Dependence of the minimum direct gap of YSc2InN4 (I-4m2) on strain along [001] under uniaxial stress

The aim was to find the strain along [001] under uniaxial stress at which the minimum direct gap of YSc2InN4 (I-4m2) reached 0.60 eV, within 0.01 eV. This was determined by calculations with LDA in CP2K 2026.2. No settings other than -3, -2, -1 and 0 % could be used for the runs.

The first run, at −3 %, gave 0.45 eV. Since the first run already lay at an end of the range and fell below the target, the remaining choices lay on a single side. The search moved to −2 %, where the result was 0.52 eV.

The last two results, joined by a straight line, pointed to roughly −0.9 %. Since −1 % was the nearest available setting, the run was made there, giving 0.57 eV. A straight line through the last two results reached the target at about −0.4 %. The nearest available setting was 0 %, which gave 0.60 eV. This value satisfied the tolerance set for the target, and the search finished after four runs in total.